### Search for a target band gap among crystals that contain yttrium

The aim is a crystal among 8 crystals that contain yttrium whose band gap is 4.0 eV, within 0.2 eV. The band gap is obtained with WC in SIESTA for one candidate after another. Structures used here come from an earlier relaxation with LDA. The mean atomic mass is already known for each candidate:

| candidate | mean atomic mass (u) |
|---|---|
| Y2Sc3N5 (R-3m) | 38.3 |
| YAlO3 (R-3) | 32.8 |
| YH3O3 (P6_3/m) | 20.0 |
| YTaO4 (P-4m2) | 55.6 |
| YSc2N3 (I4/mmm) | 36.8 |
| LaYH6O6 (P-6) | 23.6 |
| Y2Sc5N7 (R-3m) | 35.8 |
| Y2CdSe4 (spinel) | 86.6 |

Earlier results for crystals that contain yttrium show that those with a higher mean atomic mass mostly have a smaller band gap. This trend guided the choice of candidates.

First, YTaO4 is calculated: 2.3 eV. The target lies above this value, so YSc2N3, at a lower mean atomic mass of 36.8 u, is calculated next: 0.0 eV. With YSc2N3, the result moves the wrong way despite the rule of thumb, so the mean atomic mass does not explain everything. The search proceeds. With the value too low, the next candidate is YH3O3, with a lower mean atomic mass (20.0 u). It yields 4.0 eV. The search ends with this crystal, which meets the target of 4.0 eV after three runs.